## Finding the wanted minimum direct gap among crystals that contain tin

Which of 13 crystals that contain tin has a minimum direct gap of 0.6 eV, within 0.1 eV? We calculate the minimum direct gap for one candidate at a time with WC in SIESTA. The crystal structures were relaxed with PBE before these calculations.

The following table gives the known mean atomic mass for each candidate.

```
candidate    structure  mean atomic mass (u)
HfSi3GeSnN8         Pm                  40.4
SiSn               R3m                  73.4
ZnSnPb6Te8        P2/m                 153.0
SnPS3           P2_1/c                  49.2
Ba2ZrSnO6       P4/mmm                  58.1
Ca2ZrSnO6         Pmm2                  38.6
K2SnBr6         P4/mnc                  75.1
Zn2CdSnO4         Amm2                  53.2
Si2SnC3             Cm                  35.2
Ge2SnTe2S           Cm                  91.9
GeSnO4          I4_1/a                  42.6
Ba2SrSn3O9       P-3m1                  57.5
SiGeSnO6            P2                  35.0
```

Among crystals that contain tin, a higher mean atomic mass has mostly gone with a smaller minimum direct gap in earlier results. The search uses this to choose candidates.

The search begins with GeSnO4, which gives 0.8 eV. Since the value is above the target, the next choice is SnPS3, whose mean atomic mass is higher at 49.2 u. The result is 1.8 eV. SnPS3 went the wrong way relative to the target. The mean atomic mass does not tell the whole story, so the search continues. We need a lower value and therefore a higher mean atomic mass. The next candidate, Ge2SnTe2S (91.9 u), yields 0.6 eV. With this result the target of 0.6 eV is met, and the search among the crystals is complete.